### Screening films that contain phosphorus by electron affinity

Among 12 films that contain phosphorus, one with an electron affinity of 4.6 eV, within 0.1 eV, is wanted. The calculations are done with PBE+D3 in GPAW 26.7.0, candidate by candidate. The crystal structures were relaxed beforehand with PBEsol, a different method from the one used for these calculations.

Earlier calculations give the band gap for every candidate, as shown in the following table.

```
candidate         crystal structure                    film  band gap (eV)
AlGaPN(010)                      Cm                   3.5 Å          2.685
In2SbP(11-20)                   R3m                   8.8 Å          0.949
GaIn2P3(11-20)                 P3m1                   6.1 Å          0.601
AlGa2As2P(100)                I-4m2                   7.9 Å          1.076
Al2GaP3(010)                      –  12 Å, P at the surface          1.261
AlP(11-20)                 wurtzite                   7.7 Å          1.920
ZnSnSbP(110)                      –   9 Å, P at the surface          0.325
GaInBP3(11-20)                 P3m1                   3.7 Å          1.649
Ga3As2P(10-10)               P6_3mc                  10.2 Å          1.029
AlGaInP3(11-20)                P3m1                   4.0 Å          1.985
Al3Ga2As3P2(010)                 Cm                   7.9 Å          1.166
AlGa2P3(11-20)                 P3m1                   7.7 Å          1.308
```

We can narrow the search with a trend seen in earlier results for films that contain phosphorus: those with a larger band gap mostly have a smaller electron affinity.

1. The first candidate is AlGaInP3(11-20), with an electron affinity of 3.7 eV.
2. Too low. The next choice is ZnSnSbP(110), with a smaller band gap of 0.325 eV, and it yields 4.5 eV.

This crystal is the one we were looking for, so the search ends after two runs.